Aim: among 12 crystals that contain antimony, find one with a formation energy of -0.753 eV/atom, within 0.060 eV/atom. Candidates are calculated one by one with PBE+U in VASP.

Volume per atom of each candidate, from earlier calculations:

\begin{tabular}{lr}
\hline
candidate & volume per atom (Å³) \\
\hline
LiFeSb2O7 (C2) & 13.4 \\
LaMnSbO6 (P-31c) & 13.6 \\
LiFeSbO4 (Imma) & 12.2 \\
GdAu2Sb2 (P2\_1/m) & 25.2 \\
Sr2CoSbO6 (C2/m) & 12.8 \\
InNi2Sb3O8 (Ama2) & 15.8 \\
Gd3NbSb5 (P6\_3/mcm) & 26.0 \\
V2SbO6 (P4\_2nm) & 11.1 \\
V2Sb3O8 (C2/c) & 14.1 \\
Co2Sb2O7 (Fd-3m) & 11.9 \\
CaCo2Sb2O7 (C2) & 16.4 \\
Eu5Au2Sb (I4/mcm) & 32.7 \\
\hline
\end{tabular}

Earlier results for crystals that contain antimony show that a larger volume per atom mostly goes with a higher formation energy. This guides the choice of the next candidate. The first candidate, CaCo2Sb2O7, gives -1.804 eV/atom. Being below the target, this result points to a crystal with a larger volume per atom. Gd3NbSb5, whose volume per atom is 26.0 Å³, gives -0.757 eV/atom. That matches the target within tolerance. The search ends with this crystal.